The question is which of 16 films that contain arsenic has an electron affinity of 4.72 eV, to within 0.05 eV. We answer it with r2SCAN+D3(BJ) calculations in VASP 6.6.1, one candidate at a time. The calculations start from structures relaxed with PBE.

For each candidate, the band gap is known from earlier calculations and appears in the table below.

| candidate | crystal structure | film | band gap (eV) |
|---|---|---|---|
| Al2GaAs2N(100) | Imm2 | 7.6 Å | 1.71 |
| Al3AsP2(100) | I-4m2 | 9.9 Å | 1.21 |
| BAs(110) | zinc blende | 10.2 Å | 0.68 |
| AlBSbAs(11-20) | R3m | 3.9 Å | 1.54 |
| AlAs(10-10) | wurtzite | 14.0 Å | 1.83 |
| In2AsP(11-20) | R3m | 8.6 Å | 1.30 |
| Al4SbAsP2(11-20) | R3m | 6.1 Å | 0.29 |
| Al3As2P(11-20) | P3m1 | 8.0 Å | 1.55 |
| InAs(110) | – | 9 Å, As at the surface | 1.07 |
| Tl2AsP(110) | – | 9 Å, P at the surface | 0.46 |
| AlGaInAs3(11-20) | P3m1 | 8.3 Å | 1.48 |
| AlIn2AsP2(11-20) | P3m1 | 4.2 Å | 2.17 |
| Al2AsP(11-20) | P3m1 | 7.9 Å | 2.13 |
| Ga3SbAsP(010) | Cm | 6.2 Å | 0.49 |
| In2SbAs(110) | – | 9 Å, As at the surface | 0.79 |
| Li3As(11-20) | P6/mmm | 9.0 Å | 1.44 |

We rely on earlier results for films that contain arsenic, in which a larger band gap mostly accompanies a smaller electron affinity, to select among the candidates. We start with AlGaInAs3(11-20), whose electron affinity comes out at 3.87 eV. Since the result is too low, the next candidate has a smaller band gap. For Ga3SbAsP(010) (0.49 eV), we obtain 4.71 eV. This crystal meets the requirement, and no further candidates need checking.